To find a minimum direct gap of 4.3 eV, within 0.1 eV, among 8 crystals of space group F-43m that contain oxygen, we calculate the minimum direct gap of single candidates in turn, with WC in GPAW 26.7.0.

Earlier calculations give the following values of mean nearest-neighbour distance for the candidates.

| candidate | mean nearest-neighbour distance (Å) |
|---|---|
| TiSiO4 | 1.6608 |
| SiPb6O8 | 2.0043 |
| SiGe6O8 | 1.8354 |
| BaSrHfTiO6 | 2.1552 |
| ZrSiO4 | 1.6858 |
| Sc4ZnCdO8 | 2.0729 |
| SiSn6O8 | 1.9459 |
| ZnAl4CdO8 | 1.9433 |

A useful guide comes from earlier results for crystals of space group F-43m that contain oxygen. Those with a larger mean nearest-neighbour distance mostly have a smaller minimum direct gap, so we pick candidates with this in mind. The first candidate is SiSn6O8, and its minimum direct gap comes out as 1.6 eV. The value lies below the target. Moving to a smaller mean nearest-neighbour distance, we calculate TiSiO4, whose mean nearest-neighbour distance is 1.6608 Å, and get 4.3 eV. This value is within the tolerance, so this crystal is the one we wanted.